Calculations with PBEsol in Quantum ESPRESSO 7.5 determine the thickness of a film with (110) faces at which ZnTe (zinc blende) has an ionisation energy of 5.355 eV, to within 0.010 eV. The available settings are limited to 4.3, 8.6, 12.8 and 17.1 Å.

The first run, at 12.8 Å, gives 5.126 eV. The result falls short of the target, but one point does not fix the direction. Second run at 8.6 Å: 5.172 eV.

The step was in the right direction but too small. At 4.3 Å, further along, the result is 5.350 eV. The target is 5.355 eV, and this result is within tolerance. The search ends after three runs.